Calculations with rev-vdW-DF2, run in VASP, can tell us at which pressure the lattice parameter a of TaPtSnS6 (P3m1) comes to 3.536 Å, within a tolerance of 0.001 Å. It helps to keep in mind that the calculations cover just 0, 1, 2 and 3 GPa, and nothing beyond these settings.

We begin at 2 GPa, which gives 3.519 Å.

With the current result too low, physics offers a clear hint: pressure usually shortens the lattice parameters. Following that hint, the search moves to 1 GPa, which gives 3.527 Å.

Following a straight line through the latest two runs leads to roughly -0.1 GPa. At 0 GPa, the closest setting, the value is 3.537 Å.

This is close enough to the target of 3.536 Å, so the search stops after three runs.